The aim is to find, among 12 antimony-doped crystals, one with a change in volume per atom of 1.83 %, within a tolerance of 0.10 %. The calculations use PBE in VASP 6.6.1 and are done one candidate at a time.

Earlier calculations give the distance to the site's neighbours for every candidate, as shown in the following table.

```
candidate  crystal structure                                                             defect  mean distance to neighbours (Å)
TiSi3C4                 P3m1                                         Sb-doped, cell of 32 atoms                           2.0916
HgCdSe2                 P3m1                                         Sb-doped, cell of 36 atoms                           2.7803
AuSn2                   Pbca                                         Sb-doped, cell of 24 atoms                           2.8673
HfMnO3                   R3c                                         Sb-doped, cell of 40 atoms                           2.3065
Si3GeO8                 Cmmm                                         Sb-doped, cell of 24 atoms                           2.0556
SiGeSnN4                  Pm                                         Sb-doped, cell of 28 atoms                           2.0510
SiGe3O8                 Cmmm                                         Sb-doped, cell of 48 atoms                           2.0060
Zn2SeS                 P-4m2  Sb-doped, +3% biaxial strain in the (001) plane, cell of 32 atoms                           2.5833
ZnBeO2                  P3m1                                         Sb-doped, cell of 48 atoms                           2.1606
Si6GeSn5                P3m1                                         Sb-doped, cell of 36 atoms                           2.7198
InPd5As               P4/mmm                                         Sb-doped, cell of 28 atoms                           2.6122
CdSnP2                   R3m                                         Sb-doped, cell of 28 atoms                           2.6678
```

Earlier results for antimony-doped crystals show that those with a larger distance to the site's neighbours mostly have a smaller change in volume per atom. This guides the choice of the next candidate.

Starting with Sb-doped TiSi3C4, we obtain 2.90 %. Since the result exceeds the target, the next choice is Sb-doped HfMnO3, whose distance to the site's neighbours of 2.3065 Å is larger. It yields 1.89 %. This crystal meets the target of 1.83 %, and the search stops after two runs.